For MgP4 (P2_1/c), we search for the share of P replaced by As that gives an onset of strong absorption of 2.903 eV within 0.040 eV. The runs use r2SCAN (shifted to the r2SCANh gap) in VASP. Calculations are available only at 0, 12.5, 50, 75 and 100 %.

The first run, at 75 %, gives 2.232 eV. Too low so far. With one run, the way is unclear. We test 100 %, which gives 2.147 eV. The direction was wrong. So we turn back and run at 12.5 %. It gives 2.752 eV. Still short of the target. A run further on, at 0 %, yields 2.882 eV. The result lies within the tolerance. The search ends after four runs.